Among 13 crystals of space group Pm, the one with a shear modulus of 76 GPa, within 3 GPa, is sought. The shear modulus is calculated for one candidate at a time with PET-OMAD-S in UPET. The following table lists the volume per atom of the candidates as determined in earlier calculations.

```
candidate      volume per atom (Å³)
Mo4SiGe7                     15.241
Ti3PtGe4                     15.802
Al2Ga2SbAs3                  24.179
AlCu2Ag                      13.628
Mg5Zn5Au2                    17.702
Al3Ga3In2N8                  12.000
GeSn2Pb                      33.151
Si7GeSn4                     24.483
Nb2SbAsO10                   13.190
ScAlGaBP4                    18.403
Al2Ga5In3Sb10                30.369
AlGa4In3N8                   12.756
PtIrSiGe                     15.074
```

In earlier results for crystals of space group Pm, the volume per atom and the shear modulus mostly change in opposite directions. This relation, limited to crystals of space group Pm, served as a guide in the search.

A first calculation is performed for Nb2SbAsO10 and yields a shear modulus of 47 GPa. With the result below the target, Al3Ga3In2N8 is selected next for its smaller volume per atom of 12.000 Å³. This yields 86 GPa. A crystal with a larger volume per atom is required because the result lies above the target. AlGa4In3N8, with a volume per atom of 12.756 Å³, is calculated next and gives 75 GPa. This is within the tolerance of the target, 76 GPa, and this crystal is therefore identified as the one sought. The search ended after three runs.